### Finding the strain along [111] under uniaxial stress that gives CaSn3 (Cu3Au type) the transverse strain we want

The question here is simple: which strain along [111] under uniaxial stress gives CaSn3 (Cu3Au type) a transverse strain of 0.5 %, to within 0.1 %? We answer it step by step with vdW-DF-cx calculations in SIESTA 5.4.2. Only the following settings are available for the runs: -2.4, -1.2, +1.2 and +2.4 %.

Our first calculation is at +1.2 %. The result is -0.3 %. So far the value is too low. Since a crystal that is stretched in one direction usually shrinks across it, the next setting to try is -1.2 %, which gives 0.2 %.

A linear estimate from the last two runs points to about -2.6 %. The nearest setting we can use is -2.4 %, and it gives 0.5 %. This is within the tolerance, so the search ends here.